For ReMoS6 (P4/m), a lattice parameter a of 5.8794 Å is wanted, within 0.0050 Å. The pressure that gives it is found from PBEsol calculations in the unnamed code. Only the settings 0, 2, 4, 6 and 8 GPa are available for runs.

First, 4 GPa is tried. It gives 5.8903 Å. The present value is too high. The side to search is set by a known relation: pressure usually shortens the lattice parameters. Accordingly 6 GPa is used. It yields 5.8637 Å. The target of 5.8794 Å is bracketed by 4 GPa and 6 GPa. These settings are neighbours, so nothing lies between them. Neither result is within the tolerance. 4 GPa gives the closest value, 5.8903 Å. The estimate from a straight line between the two is about 4.8 GPa.